Among 11 crystals that contain molybdenum, I looked for one with an effective hole mass of 2.9 mₑ, within 0.1 mₑ, calculating one at a time with r2SCAN in VASP. Here is the band gap for each candidate, taken from earlier calculations:

```
candidate    structure  band gap (eV)
Ba3SrMo4O16         P1          4.404
BaMoSe4         I4_1/a          0.801
CrMoO6            Amm2          1.746
ZnMoN2        P6_3/mmc          0.458
W2MoO9            Cmmm          0.556
AlCuMo2O8           P2          0.630
Au2MoO4         spinel          0.740
BaWMoPbO8          I-4          3.851
CaHfMoO6          P312          2.981
Zn6WMoN8            Pm          2.531
K3MoCl6          Fm-3m          2.451
```

To choose, I relied on what earlier results show for crystals that contain molybdenum: where the band gap is larger, the effective hole mass is mostly larger too.

AlCuMo2O8 came first and gave 1.6 mₑ. That is too low, so the next candidate needed a larger band gap: K3MoCl6, with 2.451 eV. It gave 2.8 mₑ. Since this is within the tolerance, this crystal is the answer, found after two runs.